**Using biaxial strain in the (100) plane to steer PdPt3Si3Ge (Pm) toward a chosen density**

We look for the biaxial strain in the (100) plane that brings the density of PdPt3Si3Ge (Pm) to 11.35 g/cm³, within 0.01 g/cm³, calculating each setting with PBE in VASP. We can only run the calculations at -1.5, -1, -0.5 and 0 %.

The search opens with a run at 0 %, which gives 11.24 g/cm³. The current value is too low. From physics, stretching a crystal usually lowers its density. That points us to -1 %, and the run gives 11.35 g/cm³. The result matches the target within the tolerance, so we stop here.